CaSe (rock salt): finding the pressure that gives a wanted lattice parameter a

The question is which pressure gives CaSe (rock salt) a lattice parameter a of 5.83 Å, within 0.01 Å. It was answered by calculations with PET-OMAD-S in UPET. Calculations are available only at the following settings: 0, 1, 2 and 4 GPa.

The search begins at 0 GPa, which gives 5.87 Å.
The value so far is too high. Since pressure usually shortens the lattice parameters, the next setting to try is 2 GPa, which gives 5.79 Å.
A straight line through the last two runs reaches the target at about 1.0 GPa. The nearest available setting is 1 GPa, which gives 5.83 Å.
The search is finished: the result lies within the tolerance, reached in three runs.